## Selecting one of the crystals that contain nitrogen by its mean nearest-neighbour distance

I want to find which of the 13 crystals that contain nitrogen reaches a mean nearest-neighbour distance of 2.4020 Å, within 0.0400 Å. To answer this I calculate one candidate at a time with rev-vdW-DF2 in VASP.

The mean atomic mass of each candidate is known in advance, as listed here.

\begin{tabular}{lrr}
\hline
candidate & structure & mean atomic mass (u) \\
\hline
ScBN2 & Aem2 & 21 \\
Li2C2SN2O & Pm & 14 \\
Ta2NbN3 & R32 & 83 \\
HgAsI2N & Amm2 & 109 \\
HfPbAsN & P3m1 & 119 \\
Ta2W4C5N & Cm & 98 \\
LiH2NO3 & P2\_1/c & 10 \\
AlH2N & P3m1 & 11 \\
TiAlGeN & P-6m2 & 40 \\
ScBN2 & R32 & 21 \\
HgPI2N & Amm2 & 100 \\
B3P2N & Cmcm & 18 \\
YAlB2N4 & P3m1 & 24 \\
\hline
\end{tabular}

Among crystals that contain nitrogen, a higher mean atomic mass has mostly gone with a larger mean nearest-neighbour distance in earlier results, so I chose the next candidate on that basis. First run: AlH2N, giving 1.3268 Å. The value lies below the target, which points to a higher mean atomic mass. The next candidate is HfPbAsN, with 119 u, and it yields 2.4126 Å. That is within tolerance of the target, so this is the crystal the search was for.